For P3N5 (Imm2), the aim is a lattice parameter b of 13.057 Å within 0.060 Å. The share of P replaced by As is varied, and each setting is calculated with PBEsol in VASP. We were able to run the calculations at 0, 33.3, 66.7 and 100 %, and at no other settings.

We begin at 0 %, which yields 12.914 Å. Since the value from the first run is too low and that run already used the end of the range, every remaining candidate lies on one side. The next candidate, 66.7 %, gives 13.510 Å. The target lies between the results at 0 % and 66.7 %, so the next run is at 33.3 %, between them. It gives 13.207 Å. No available setting meets the tolerance. The neighbouring settings 0 % and 33.3 % give results on either side of the target of 13.057 Å, but neither is close enough. The closer of the two is 0 %, at 12.914 Å. A straight line between the two results reaches the target at about 16 %.

The table below lists all runs described above, in the order in which they were made.

\begin{tabular}{lr}
\hline
share replaced (\%) & b (Å) \\
\hline
0 & 12.914 \\
66.7 & 13.510 \\
33.3 & 13.207 \\
\hline
\end{tabular}